From a set of 16 crystals that contain nitrogen, a crystal with a Young's modulus of 404.9 GPa (tolerance 20.0 GPa) is sought. The calculations are carried out with PBEsol in the unnamed code, for one candidate at a time. Previous calculations give the following values of the mean nearest-neighbour distance for the candidates.

\begin{tabular}{lrr}
\hline
candidate & structure & mean nearest-neighbour distance (Å) \\
\hline
NbMo2N3 & P6\_322 & 2.1745 \\
Si3Ge3N8 & Cc & 1.7595 \\
TiCr3N4 & Pm-3m & 2.0591 \\
WMoN2 & P-6m2 & 2.1609 \\
HfTiNbN3 & P3m1 & 2.1652 \\
Sc2ZrN3 & P-3m1 & 2.2406 \\
TaNb2CN2 & Amm2 & 2.2188 \\
Ge3Sn3N8 & Imm2 & 1.9962 \\
Ti4C3N & Pm-3m & 2.1345 \\
TiVN & P4/nmm & 1.9716 \\
NbMoN2 & P-6m2 & 2.1815 \\
NbMoN2 & P-31m & 2.1838 \\
Ga2In5N7 & R3m & 2.0615 \\
Si3Sn3N8 & Imm2 & 1.9015 \\
TaNb3CN3 & P3m1 & 1.9929 \\
TaNbN2 & Amm2 & 2.1863 \\
\hline
\end{tabular}

Among crystals that contain nitrogen, earlier results indicate that a larger mean nearest-neighbour distance mostly goes with a higher Young's modulus. The choice of candidates follows this trend. The first candidate is Ga2In5N7, whose Young's modulus comes out as 155.6 GPa. Too low. The search turns to Sc2ZrN3, whose mean nearest-neighbour distance of 2.2406 Å is larger, and finds 417.4 GPa. This is close enough to the target of 404.9 GPa, and the search concludes with this crystal after two runs.